Screening crystals of space group P6_3/mmc by minimum direct gap

Among 12 crystals of space group P6_3/mmc, we want the one that reaches a minimum direct gap of 0.992 eV, within 0.060 eV. We compute the minimum direct gap with optB86b-vdW in VASP 6.6.1, one crystal after another. Earlier calculations tell us the mean nearest-neighbour distance of all the candidates. Let us write them down.

| candidate | mean nearest-neighbour distance (Å) |
|---|---|
| Na3As | 2.9417 |
| WTe2 | 2.7358 |
| MoTe2 | 2.7293 |
| MoN2 | 1.6199 |
| InSe | 2.6687 |
| WS2 | 2.4152 |
| MoSe2 | 2.5377 |
| GeC | 1.8643 |
| MoS2 | 2.4073 |
| SiC | 1.7868 |
| WSe2 | 2.5456 |
| Si | 2.3574 |

Among crystals of space group P6_3/mmc, a larger mean nearest-neighbour distance mostly goes with a smaller minimum direct gap, judging by earlier results. That guides our choice here.

We begin with MoS2 and get 1.677 eV. That is too high, so we pick a crystal with a larger mean nearest-neighbour distance: WTe2, at 2.7358 Å, which gives 1.011 eV. This crystal meets 0.992 eV, and we need to look no further.